# Search over biaxial strain in the (001) plane for the band gap of SnO2 (rutile)

This section finds, by AM05+SOC calculations in VASP 6.6.1, the biaxial strain in the (001) plane at which the band gap of SnO2 (rutile) comes within 0.02 eV of 1.16 eV. Calculations are available only at -3, -2, -1 and 0 %.

Starting at 0 %, the value obtained is 0.93 eV.

The value from the first run, taken at the outermost setting, was too low. This left one side of the range open, and -1 % was tried next, with the result 1.02 eV.

A straight line through the last two results puts the target near -2.6 %. At -3 %, the nearest setting available, the value is 1.21 eV.

Runs at -3 % and -1 % enclose the target. The intermediate setting -2 % gives 1.12 eV.

The target 1.16 eV lies between the results for -3 % and -2 %, which are adjacent settings. Neither is within the tolerance. Of the two, -2 % is closer (1.12 eV). A straight line between them gives about -2.4 % for the target.